At what biaxial strain in the (001) plane does the density of GeO2 (rutile) come to 6.34 g/cm³, give or take 0.01 g/cm³? This search answers the question with LDA calculations run in GPAW. Runs are available at -0.8, 0, +0.8 and +1.6 % and at no other settings.

The search opens with a run at +0.8 %, which gives 6.20 g/cm³. The value obtained so far is too low. Since stretching a crystal usually lowers its density, the next run uses 0 %, which gives 6.27 g/cm³.

At −0.8 %, the available setting closest to the linear estimate of −0.80 % from the last two runs, the result is 6.34 g/cm³. With this result inside the tolerance, we stop after three runs.